We looked for a crystal with an electron affinity of 4.53 eV, within 0.10 eV, among 15 sheets that contain sulfur. Each candidate was calculated in turn with PBEsol in GPAW. All structures used here had first been relaxed with PBE.

The band gap of each candidate was known from earlier calculations and is listed in the following table.

```
candidate       band gap (eV)
PtSnS4                   1.27
MnFeP2S6                 0.74
Bi2As2TeSe3S2            0.27
Pb4S3O                   0.95
Sc2Sb2Te3SeS2            0.74
Zr2Hf2Te3Se3S2           0.16
In3Se2S                  1.41
Hf2SnSeS5                0.71
Al7GaTe2Se2S4            1.42
Ga3Se2S                  1.91
Hf4Se5S3                 0.64
PtS2                     1.71
Pb4SO3                   1.50
Bi2Sb2Te3SeS2            0.63
Hf2TiSeS5                0.39
```

Previous results had indicated that, among sheets that contain sulfur, a larger band gap usually meant a smaller electron affinity, and candidates were chosen with this in view.

The first candidate was Al7GaTe2Se2S4, whose electron affinity came out at 3.99 eV. Since the result was too low, the search moved to Pb4S3O, a crystal with a smaller band gap of 0.95 eV. Its value was 3.01 eV. The result for Pb4S3O moved away from the target, against the rule of thumb, so the band gap was not all that counted. The search went on. Since the result was too low, the search moved to Bi2As2TeSe3S2, a crystal with a smaller band gap of 0.27 eV. Its value was 5.22 eV. A straight line through the last two results put the target at a band gap of about 0.48 eV. Of the candidates left, Hf2TiSeS5 came nearest, at 0.39 eV, and it gave 5.56 eV. The calculation for Hf2TiSeS5 went against the rule of thumb and led away from the target. Evidently more than the band gap mattered. The search went on. As the value was above the target, MnFeP2S6 was calculated next, having a larger band gap, 0.74 eV. It gave 4.50 eV. With this, the crystal in question had been found, and the search concluded.